The change in volume per atom of zirconium-doped crystals and the search for a target value

The question is which of 12 zirconium-doped crystals reaches a change in volume per atom of 2.705 %, to within 0.100 %. Each candidate is calculated in turn using PBEsol in the unnamed plane-wave code.

Values of distance to the site's neighbours from earlier calculations are collected for all candidates in the following table.

```
candidate  crystal structure                      defect  mean distance to neighbours (Å)
Hf2V2SiGe               P4mm  Zr-doped, cell of 24 atoms                             2.67
AlGaO3                   R32  Zr-doped, cell of 40 atoms                             2.09
TaBiO4                   P-1  Zr-doped, cell of 24 atoms                             2.10
Ti4Bi2O11               C2/m  Zr-doped, cell of 34 atoms                             2.07
TiSi2                   Cmcm  Zr-doped, cell of 30 atoms                             2.71
HfTaCN                    Cm  Zr-doped, cell of 24 atoms                             2.28
ScAl2            cubic Laves  Zr-doped, cell of 24 atoms                             3.14
Ti7TaC4                  R3m  Zr-doped, cell of 48 atoms                             2.23
Ta15W                  Pm-3m  Zr-doped, cell of 32 atoms                             2.92
YSi2                I4_1/amd  Zr-doped, cell of 30 atoms                             3.00
ScPtSb          half-Heusler  Zr-doped, cell of 48 atoms                             2.71
TaWMo                   I4mm  Zr-doped, cell of 27 atoms                             2.97
```

The choice was guided by earlier results for zirconium-doped crystals, among which those with a larger distance to the site's neighbours mostly have a smaller change in volume per atom. Starting with Zr-doped TiSi2, the calculated change in volume per atom is 1.875 %. Because this is too low, we move to a smaller distance to the site's neighbours and calculate Zr-doped Hf2V2SiGe, whose distance to the site's neighbours is 2.67 Å. This gives 2.519 %. The result is below the target, so we choose a crystal with a smaller distance to the site's neighbours, namely Zr-doped Ti7TaC4 (2.23 Å). It gives 0.863 %. Contrary to the rule of thumb, the result for Zr-doped Ti7TaC4 is further from the target. This means the distance to the site's neighbours is not all that counts, and another candidate is needed. Since the value is too low, the next candidate is Zr-doped Ti4Bi2O11, with a smaller distance to the site's neighbours of 2.07 Å. Its result is 2.752 %. The search stopped here, since this crystal gives the required value within the tolerance.